We searched for the biaxial strain in the (100) plane at which Ga5In2As7 (Cm) had an in-plane stress of −3.64 GPa, allowing a deviation of 0.30 GPa. All runs used r2SCAN in VASP. We restricted ourselves to -2.4, -1.2, +1.2 and +2.4 %, because no calculations could be carried out at any other setting.

As a starting point we chose +2.4 %. The result was 3.09 GPa.
At this point the value was too high. We knew that more stretching needs more tensile stress, so we chose −1.2 % as the next setting, on the side that this pointed to. It gave −1.70 GPa.
The last two runs defined a straight line, which met the target at about −2.7 %. We chose −2.4 % as the nearest setting, and it gave −3.54 GPa.
This met the target of −3.64 GPa within the tolerance, so we stopped.

To review the procedure, the table below shows every run in the order in which it was performed.

```
strain (%)  in-plane stress (GPa)
2.4                          3.09
−1.2                        −1.70
−2.4                        −3.54
```